Consider 13 crystals of space group Pnnm. Using PBEsol in VASP 6.6.1, we calculate the shear modulus candidate by candidate until one reaches 115.56 GPa within 4.00 GPa.

For each candidate, the volume per atom has been calculated before, and we gather these values in the table below.

| candidate | volume per atom (Å³) |
|---|---|
| CaCl2 | 27.31 |
| AlGaCu2O4 | 10.44 |
| Co2C | 8.79 |
| RuBi2 | 23.51 |
| CuSe2 | 18.87 |
| SrCl2 | 32.56 |
| CaBr2 | 31.94 |
| OsSe2 | 18.27 |
| FeSe2 | 15.91 |
| OsAs2 | 16.87 |
| RuAs2 | 16.57 |
| CoSe2 | 16.44 |
| RuSe2 | 17.97 |

For crystals of space group Pnnm, earlier results indicate that volume per atom and shear modulus mostly run against each other. A larger volume per atom tends to mean a smaller value of shear modulus, and we let this steer the search. We start with RuSe2, for which the calculation gives 88.28 GPa. Since the result is too low, we choose FeSe2, whose volume per atom of 15.91 Å³ is smaller. The calculation gives 102.93 GPa. That falls short, so we pick a candidate with a smaller volume per atom, namely AlGaCu2O4 (10.44 Å³), which yields 70.98 GPa. With AlGaCu2O4 the value moved the wrong way, which shows that the volume per atom is not the only thing that matters. We carry on. We are below the target and therefore move to a smaller volume per atom. For Co2C, at 8.79 Å³, we find 117.83 GPa. With this result the search ends, since the crystal matches the target of 115.56 GPa.